The biaxial strain in its plane is sought at which the effective electron mass of ZrSeS (single layer) comes to 0.42 mₑ, to within 0.01 mₑ. Runs use WC with GPAW. The entries for this crystal cover -1.6, -0.8, 0, +0.8 and +1.6 % and no other settings.

A first calculation at 0 % yields 0.40 mₑ.

The value is below the target. With one point the direction is unknown, so the next run is at −1.6 %, giving 0.34 mₑ.

By linear estimate from the last two runs, the target lies near +0.53 %. The run at +0.8 %, the closest setting available, gives 0.43 mₑ.

The result lies within the tolerance, and the search stops here.